Calculations with PW91, run in SIESTA 5.4.2, are used to locate the pressure at which the lattice parameter a of CoRuSi2 (P4/mmm) comes to 2.878 Å, with a tolerance of 0.002 Å. Calculations are available at 0, 3, 6, 9 and 12 GPa and at no other settings.

We begin at 0 GPa, where the calculation yields 2.914 Å. So far the result is too high. It is known that pressure usually shortens the lattice parameters, and this points the search toward 3 GPa. The value there is 2.903 Å. According to a straight line through the two most recent results, the target lies at about 9.8 GPa. Since the nearest setting available is 9 GPa, the next run is made there and gives 2.878 Å. That is close enough to the target of 2.878 Å, so no further run is needed.